At which strain along [010] under uniaxial stress does the volume per atom of TiWO5 (Pmn2_1) reach 13.24 Å³, within 0.02 Å³? We answer this with PET-OMAD-S calculations in UPET. The available runs cover -2, -1, 0, +1 and +2 % and no other settings.

At 0 %, the first result is 13.08 Å³.

So far the result is too low. It is known that stretching a crystal usually gives it more volume. This points to +2 % as the next setting, which yields 13.24 Å³.

This is within the tolerance, so the search stops here.